Question for this entry: at which share of Ir replaced by Ni does the volume per atom of Ir (fcc) come to 13.602 Å³ (within 0.100 Å³)? I answer it with PBEsol runs in Quantum ESPRESSO 7.5. My runs have to be done at one of 0, 25, 50 and 100 %.

I started at 25 % and got 13.332 Å³. That falls short of the target. I needed a second point to see the direction and took 0 %: 14.046 Å³. Neither 0 % nor 25 % gets within tolerance of the target, although 13.602 Å³ lies between their results and they are adjacent settings. I note 25 % as the closest, with 13.332 Å³. A straight line through both results crosses 13.602 Å³ at about 16 %.